Screening crystals of space group C2/m for a target minimum direct gap

A search was undertaken among 12 crystals of space group C2/m for a minimum direct gap of 2.373 eV, within 0.100 eV. Candidates are treated individually, with PBEsol in SIESTA. For each candidate, the volume per atom has been determined in earlier calculations. These values are as follows.

| candidate | volume per atom (Å³) |
|---|---|
| Ge3SnTe4 | 27.53 |
| Sc2Ga2SiO8 | 11.56 |
| LaSc4InN6 | 12.71 |
| In4SiO8 | 12.92 |
| Al3InO6 | 10.85 |
| Zr2HfSiO8 | 11.34 |
| Ga2In2SiO8 | 12.27 |
| LaScAu2O4 | 16.25 |
| HfPt2SnS8 | 20.86 |
| ScAlO3 | 10.35 |
| K4NiPdAs4 | 25.99 |
| Si3Ge2 | 21.44 |

Among crystals of space group C2/m, earlier results indicate that a larger volume per atom mostly goes with a smaller minimum direct gap. The selection of candidates is guided accordingly.

1. The first candidate is ScAlO3, whose minimum direct gap comes out as 4.305 eV.
2. The last result is too high, so a crystal with a larger volume per atom was taken next: HfPt2SnS8, with a volume per atom of 20.86 Å³. It gave 0.688 eV.
3. Joining the last two results by a straight line gives a volume per atom of about 15.96 Å³ for the target. Among those left, LaScAu2O4 (16.25 Å³) is nearest, and its result was 2.349 eV.

As this agrees with the target of 2.373 eV, the crystal in question is the one sought, found after three runs.